Calculations with r2SCAN+D3(BJ) in GPAW 26.7.0 search 14 crystals that contain oxygen for a band gap of 4.04 eV, within 0.20 eV. One candidate is calculated at a time. The calculations used structures relaxed beforehand with PBE+D3(BJ). The table below gives the known mean atomic mass of every candidate.

```
candidate	mean atomic mass (u)
Ge2CO2 (I-4m2)	37.9
KLiH2O2 (C2)	13.3
BiClO (P4/nmm)	86.8
LiInO2 (P4/nmm)	38.4
Bi2Te2O (P4/nmm)	137.8
ZnO (wurtzite)	40.7
AlH3O3 (P2_1/c)	11.1
Bi2S2O (P4/nmm)	99.6
BiIO (P4/nmm)	117.3
AuSbO2 (P4mm)	87.7
ZnO (P6_3/mmc)	40.7
ZnO (rock salt)	40.7
AuBiO2 (P4mm)	109.5
Li2MgO2 (P-3m1)	14.0
```

Among crystals that contain oxygen, a higher mean atomic mass mostly goes with a smaller band gap, according to earlier results. The search made use of this. First, ZnO (rock salt) is tried. It gives a band gap of 1.44 eV. The result is too low. The next crystal, KLiH2O2, has a lower mean atomic mass of 13.3 u. It yields 3.93 eV. The search ends with KLiH2O2. Its value of 3.93 eV meets the target.